Identification of a crystal with a prescribed band gap among crystals of space group Cmcm

Calculations with HSE06@PBE in GPAW 26.7.0 are performed on one candidate at a time to find which of 10 crystals of space group Cmcm has a band gap of 3.83 eV, within 0.20 eV. Prior to these calculations, the structures were relaxed with PBE. The table below lists the known mean atomic mass of each candidate.

```
candidate  mean atomic mass (u)
Li4GeO4                    18.3
Cs2AgBi                   145.7
K2AgBi                     98.8
Lu3NbO7                    66.3
La2PbO4                    78.4
SrHfO3                     62.8
SrHgTeO                   108.0
SrZnTeO                    74.1
Na2AgSb                    68.9
AlH3                        7.5
```

Among crystals of space group Cmcm, a higher mean atomic mass has been found in earlier results to go mostly with a smaller band gap, and the selection was guided accordingly. Calculation of SrHgTeO as the first candidate yields 0.73 eV. This result is too low, so a crystal with a lower mean atomic mass is taken next: SrHfO3, with a mean atomic mass of 62.8 u. It gives 5.71 eV. From a straight line through the last two points, the target is expected near a mean atomic mass of 79.9 u. Among those remaining, La2PbO4 (78.4 u) is nearest, and its calculation gives 3.81 eV. This crystal is therefore the one that was sought, and the search was concluded after three runs.